The biaxial strain in its plane at which the minimum direct gap of PbO (single layer) reaches 2.247 eV, within 0.030 eV, is sought. It is determined by calculations with PBEsol+SOC in FLEUR MaX-R8.1. The geometries used here had been relaxed with PBE. Only the settings -2, -1, 0, +1 and +2 % can be used for runs.

The first run, at 0 %, gives 2.453 eV. Too high a value is obtained, and with one run alone the direction cannot be judged. A second run at -2 % gives 2.745 eV. From a straight line through the two latest points, the target is expected at about +1.4 %. A run at +1 %, the nearest possible setting, gives 2.333 eV. A straight line through the last two runs reaches the target at about +1.6 %. The nearest available setting, +2 %, gives 2.229 eV. Agreement with the target within the tolerance is reached, and the search is closed, four runs having been made.